Which of 14 films with (110) faces has an ionisation energy of 5.9 eV, within 0.2 eV? The ionisation energy is calculated with TPSS in VASP, one candidate at a time. All structures were first relaxed with PBE. The calculations here used those structures.

For each candidate, the band gap is known from earlier work. The table collects these results.

```
candidate	crystal structure	film	band gap (eV)
Li3Sb(110)	Fm-3m	9.3 Å	1.1
InAs(110)	zinc blende	13.1 Å	0.6
In2Ge2O7(110)	C2/m	16.0 Å	1.6
RbAu(110)	CsCl type	8.9 Å	1.0
TiO2(110)	rutile	13.1 Å	2.2
SiO2(110)	C222_1	13.2 Å	1.8
MgSiN2(110)	I-42d	9.8 Å	2.7
NbN(110)	I4_1md	7.2 Å	0.2
AlP(110)	zinc blende	15.6 Å	1.3
SnO2(110)	–	7 Å, Sn at the surface	1.7
SiC(110)	zinc blende	13.9 Å, H-capped	1.7
Li2BrCl(110)	P4/mmm	5.3 Å	5.6
HgSe(110)	zinc blende	6.6 Å	0.8
SiS2(110)	I-42d	7.6 Å	2.5
```

The choice follows a trend seen in earlier results for films with (110) faces. Those with a larger band gap mostly have a higher ionisation energy. The first candidate is SnO2(110). Its ionisation energy comes out at 6.8 eV. Too high. The next candidate should have a smaller band gap. RbAu(110), at 1.0 eV, gives 3.6 eV. A linear estimate from the last two results points to a band gap near 1.5 eV. The closest remaining candidate is In2Ge2O7(110) (1.6 eV). Its result is 7.4 eV. By a straight line through the last two results, the target needs a band gap of about 1.4 eV. We pick AlP(110), whose band gap of 1.3 eV is closest. It gives 5.8 eV. This crystal meets the target of 5.9 eV. No more candidates need testing.